# Biaxial strain in the (0001) plane needed for a chosen density in Zr2HfNb2O10 (R-3m)

Target: a density of 7.321 g/cm³ for Zr2HfNb2O10 (R-3m), within 0.009 g/cm³. I vary the biaxial strain in the (0001) plane and calculate with PBE, using VASP 6.6.1. Runs are possible at -2, -1, 0, +1 and +2 % only.

I start at 0 %. It gives 7.229 g/cm³. I need to correct a value that is too low. Given that stretching a crystal usually lowers its density, the setting to try is -1 %. It yields 7.275 g/cm³. From a straight line through the last two runs: about -2.0 %. Next run at -2 %, the closest I can use. Result: 7.324 g/cm³. That meets the target of 7.321 g/cm³, and I end the search.